# Search over strain along [100] under uniaxial stress for a target density of TaNb2N3 (Amm2)

The density of TaNb2N3 (Amm2) should reach 10.659 g/cm³ within 0.010 g/cm³. The strain along [100] under uniaxial stress is varied to find the point. Method: PBE, program: VASP. The choice is limited to -2, -1, 0, +1 and +2 %. Runs at other settings are not possible.

The search starts at +2 %, which gives 10.419 g/cm³.

The value so far is too low. It is known that stretching a crystal usually lowers its density. So the next setting is +1 %. It gives 10.481 g/cm³.

By a straight line through the last two results, the target lies near −1.9 %. −2 % is the closest setting available. It yields 10.666 g/cm³.

This lies within the tolerance. The search ends.